The target is a volume per atom of 27.106 Å³ for Ge4Te3S (Pm), with a tolerance of 0.060 Å³. The setting varied is the biaxial strain in the (001) plane. Each run uses rev-vdW-DF2 in VASP. Calculations are available only at 0, +0.75, +1.5 and +2.25 %.

At +2.25 %, the first run gives 27.512 Å³.

A result that is too high calls for a change of setting. The change is chosen because stretching a crystal usually gives it more volume. +1.5 % is taken next. It yields 27.127 Å³. This is within the tolerance. The search ends here.